This report covers a search for the share of Al replaced by Ga that gives AlBPN (P3m1) a density of 4.255 g/cm³ within 0.070 g/cm³, based on MACE-MPA-0 calculations in MACE 0.3.16. The available settings are limited to 0, 33.3, 66.7 and 100 %, and no runs are possible in between.

A first run at 33.3 % gives a value of 3.377 g/cm³. Too low. With one point the trend is unknown, so 66.7 % is tried next, giving 3.827 g/cm³. A straight line through the two latest points meets the target near 98 %, so 100 % is chosen. Result: 4.282 g/cm³. This is within tolerance of the target, and the search ends.